The question is which pressure brings the band gap of SrHfO3 (cubic perovskite) to 3.69 eV, within 0.01 eV. Calculations with LDA in FLEUR MaX-R8.1 answer it. The structures were relaxed beforehand with PBE. The available settings are 0, 3, 6 and 9 GPa. No others can be run.

First setting: 6 GPa. Result: 3.66 eV. The value falls short of the target. One run cannot show which way to go. A second run at 3 GPa gives 3.63 eV. A straight line through the last two results points to roughly 9.0 GPa. The next run uses 9 GPa, the nearest setting. It yields 3.69 eV. This is close enough to 3.69 eV. The search is complete.